### A target minimum direct gap among crystals of four elements

We search 12 crystals of four elements for a minimum direct gap of 5.53 eV, within 0.20 eV, calculating one candidate after another with r2SCAN in GPAW. Before these calculations, the structures had been relaxed with PBE. The mean atomic mass of each candidate is already known and listed here.

```
candidate           mean atomic mass (u)
SrTiAl2O6 (R32)                     28.5
Ba2YNbO6 (Fm-3m)                    55.2
LiSiBO4 (I-4)                       15.7
Zn2HgTe2Se (I-4m2)                 110.9
AlGaCu2O4 (P-3m1)                   36.0
AlGa3As2P2 (Cm)                     56.0
LiTi2SbS6 (R3)                      41.7
LiGeBO4 (I-4)                       22.1
ScAlIn2N4 (P3m1)                    44.7
Al2Ga3InP6 (Pm)                     47.0
Mg2GeSnO6 (R3)                      33.6
CaTi2PbO6 (P4/mmm)                  43.9
```

In earlier results for crystals of four elements, the minimum direct gap was mostly smaller where the mean atomic mass was higher. This tells us which candidate to try next.

First up is Al2Ga3InP6, which gives 1.85 eV. Too low. We move to a lower mean atomic mass and take LiSiBO4, with 15.7 u, which gives 7.65 eV. A straight line through the last two results puts the target at a mean atomic mass of about 27.1 u. The nearest remaining candidate is SrTiAl2O6, at 28.5 u, and it gives 2.21 eV. The linear estimate from the last two results is a mean atomic mass of about 20.7 u. Of those left, LiGeBO4 is nearest at 22.1 u: 5.55 eV. This is the crystal we were after, found after four runs.